## Searching crystals of space group P4/mmm for a given Young's modulus

We look among 12 crystals of space group P4/mmm for one whose Young's modulus is 42.73 GPa, to within 10.00 GPa. Each candidate is calculated separately with PBEsol in GPAW 26.7.0.

Known volumes per atom of the candidates, from earlier calculations:

\begin{tabular}{lr}
\hline
candidate & volume per atom (Å³) \\
\hline
CsRbCa2I6 & 44.958 \\
NbMoGe4 & 15.366 \\
MnZn2Au & 14.130 \\
Na2TaNbO6 & 12.270 \\
BaZrSeO2 & 19.283 \\
CuPt & 13.345 \\
AuSn & 21.191 \\
TaCuIr2 & 14.205 \\
WMoSi2Ge2 & 14.113 \\
Ag3Au & 16.787 \\
LiMg & 19.988 \\
CaPbBi2 & 29.495 \\
\hline
\end{tabular}

Earlier results on crystals of space group P4/mmm link the two properties. Where the volume per atom is larger, the Young's modulus is mostly lower, and this guides which candidate to try.

1. We start with TaCuIr2, which gives 340.11 GPa.
2. Since that is too high, we pick a crystal with a larger volume per atom, namely CaPbBi2 at 29.495 Å³. It gives 31.10 GPa.
3. Below target. Next is AuSn, with a smaller volume per atom of 21.191 Å³. Result: 16.71 GPa.
4. The rule of thumb fails for AuSn: its result moves away from the target. The volume per atom is not the whole story, and we keep going. Since that is too low, we pick a crystal with a smaller volume per atom, namely BaZrSeO2 at 19.283 Å³. It gives 156.65 GPa.
5. Too high, so we go to a larger volume per atom: LiMg (19.988 Å³), which gives 40.46 GPa.

That fits, so the search stops with this crystal after five runs.